### Locating a wanted surface energy among films that contain aluminium

Among 12 films that contain aluminium, the aim is to find a crystal with a surface energy of 1.91 J/m², within 0.06 J/m². The calculations use EAM in LAMMPS and treat one candidate at a time.

For each candidate, the mean nearest-neighbour distance is already known from earlier calculations and is given below.

\begin{tabular}{lrrr}
\hline
candidate & crystal structure & film & mean nearest-neighbour distance (Å) \\
\hline
AlCoNi(11-20) & P3m1 & 6.5 Å & 2.45 \\
Al5Ni(001) & P2/m & 6.6 Å & 2.62 \\
Al7Ni(11-20) & P-6m2 & 5.7 Å & 2.65 \\
Al3Ag(010) & C2/m & 8.9 Å & 2.79 \\
AlCu3Pt4(100) & I4/mmm & 9.9 Å & 2.60 \\
Al4Ag(10-11) & R-3m & 5.0 Å & 2.70 \\
Al2CoNi(001) & P2\_1 & 13.7 Å & 2.39 \\
Al3Co(11-20) & R-3m & 8.4 Å & 2.49 \\
Al4Ni(10-11) & R-3m & 9.8 Å & 2.64 \\
AlNi(110) & CsCl type & 4.0 Å & 2.48 \\
Al2CuAg(100) & Imm2 & 4.4 Å & 2.66 \\
Al4Cu(010) & Immm & 7.7 Å & 2.60 \\
\hline
\end{tabular}

Since earlier results for films that contain aluminium show that those with a larger mean nearest-neighbour distance mostly have a lower surface energy, the mean nearest-neighbour distance of each candidate offered a guide to where its surface energy would lie.

The search starts with Al5Ni(001), which gives a surface energy of 1.02 J/m². This is too low, so a crystal with a smaller mean nearest-neighbour distance is next: AlCoNi(11-20), whose mean nearest-neighbour distance is 2.45 Å. It gives 2.68 J/m². According to a straight line through the last two results, a mean nearest-neighbour distance of about 2.53 Å should meet the target. The closest of the remaining crystals is Al3Co(11-20), with 2.49 Å, which gives 1.82 J/m². A straight line through the last two results puts the target at a mean nearest-neighbour distance of about 2.49 Å. Of the candidates left, AlNi(110) comes nearest (2.48 Å), and it gives 1.88 J/m². This matches the target of 1.91 J/m², so the search stops with this crystal.